### Searching crystals of four elements for a target effective hole mass

Which of 11 crystals of four elements has an effective hole mass of 0.71 mₑ, within 0.02 mₑ? We compute the effective hole mass one candidate at a time with PBEsol in Quantum ESPRESSO. Earlier calculations give the band gap of each candidate:

```
candidate          band gap (eV)
CaTi2SnO6 (Pmm2)            1.78
YScAl4N6 (Pm)               1.22
ZnCd4Te4Se (R3m)            0.38
TiSnPb2O6 (R3m)             2.58
CaZn2Cd3S6 (P3m1)           1.36
Mg3ZnCd2O6 (P1)             1.27
SrMg2AsP (P3m1)             1.27
BaTi2PbO6 (I4mm)            1.93
YSc2InN4 (P4mm)             0.33
YAlInN3 (P3m1)              1.53
AlGa2In3N6 (P31m)           0.56
```

Following earlier results for crystals of four elements, in which a larger band gap mostly came with a larger effective hole mass, the choice is made accordingly.

We start with YSc2InN4, which gives 0.38 mₑ.

Too low. Next is YScAl4N6, with the larger band gap of 1.22 eV, giving 0.43 mₑ.

Since the value is too low, we pick CaTi2SnO6 with its larger band gap (1.78 eV) and obtain 1.19 mₑ.

A straight line through the last two results puts the target at a band gap of about 1.43 eV. Closest among those left is CaZn2Cd3S6 (1.36 eV), which gives 0.56 mₑ.

From a straight line through the last two points, the band gap should be near 1.46 eV. We choose YAlInN3, with 1.53 eV, and obtain 0.71 mₑ.

That matches 0.71 mₑ within tolerance, and this crystal is the one looked for, found after five runs.